**Searching gallium vacancies for a target defect formation energy**

Which of 13 gallium vacancies has a defect formation energy of 3.277 eV, within 0.200 eV? Defect formation energy is calculated one candidate at a time with MACE-MPA-0+D3(BJ) in MACE. The outward shift of the neighbours of each candidate is known from earlier calculations.

```
candidate  crystal structure                                      defect  mean outward shift of neighbours (Å)
Ga2In3As5                R3m  Ga vacancy (site 1 of 2), cell of 39 atoms                                -0.288
Al3Ga4As7                 C2  Ga vacancy (site 1 of 2), cell of 27 atoms                                -0.290
Ga4InP5                 Imm2  Ga vacancy (site 1 of 2), cell of 29 atoms                                -0.194
GaInSbP                 Pmm2                Ga vacancy, cell of 31 atoms                                -0.301
Ga3InSe4              P2_1/m  Ga vacancy (site 2 of 3), cell of 31 atoms                                -0.406
Ga3AlAs4                P3m1  Ga vacancy (site 2 of 3), cell of 31 atoms                                -0.280
Al2GaInN4               Pmm2                Ga vacancy, cell of 31 atoms                                 0.128
GaAlP2                   R3m                Ga vacancy, cell of 27 atoms                                -0.157
AlGa2InO6                 R3  Ga vacancy (site 2 of 2), cell of 39 atoms                                 0.161
AlGaS3                   R3c                Ga vacancy, cell of 39 atoms                                 0.012
Ga5InTe6                  Cm  Ga vacancy (site 5 of 5), cell of 35 atoms                                -0.293
Ga5As4P                  R3m  Ga vacancy (site 4 of 5), cell of 29 atoms                                -0.292
AlGaCu2O4               P2/m                Ga vacancy, cell of 31 atoms                                 0.158
```

Earlier results for gallium vacancies show that those with a larger outward shift of the neighbours mostly have a higher defect formation energy. This guides the choice. The first candidate, the Ga vacancy in AlGaCu2O4, gives 5.315 eV. This is too high, so a crystal with a smaller outward shift of the neighbours is taken next: the Ga vacancy in GaAlP2, whose outward shift of the neighbours is -0.157 Å. It gives 2.973 eV. The result is too low, so the Ga vacancy in AlGaS3 follows, its outward shift of the neighbours larger at 0.012 Å. Result 3.184 eV. This crystal meets the target of 3.277 eV within tolerance. Search ends.